One candidate at a time, the Fermi velocity of 12 crystals that contain tellurium is calculated with LDA in SIESTA 5.4.2 until one lies within 0.40 ×10⁵ m/s of 11.98 ×10⁵ m/s. All calculations start from structures previously relaxed with PBE+D3(BJ).

For every candidate, the known mean atomic mass is given in the following table.

| candidate | mean atomic mass (u) |
|---|---|
| BiTe (R-3m) | 168.29 |
| VTeSe (P3m1) | 85.84 |
| NiTeSe (P3m1) | 88.42 |
| BiTe (zinc blende) | 168.29 |
| Ni2TeS (R3m) | 69.26 |
| HfTeS (P3m1) | 112.72 |
| HfTeSe (P3m1) | 128.35 |
| TiTeS (P3m1) | 69.18 |
| BeSiTeC (R3m) | 44.18 |
| BiTe (rock salt) | 168.29 |
| ZrTeSe (P3m1) | 99.27 |
| TaTe2 (R-3m) | 145.38 |

Among crystals that contain tellurium, a higher mean atomic mass has mostly gone with a higher Fermi velocity in earlier results. The choice of candidates follows this trend.

1. The first candidate is Ni2TeS, with a Fermi velocity of 4.96 ×10⁵ m/s.
2. With the result too low, BiTe (R-3m) is chosen for its higher mean atomic mass of 168.29 u. It yields 12.06 ×10⁵ m/s.

With this result, the crystal sought has been found.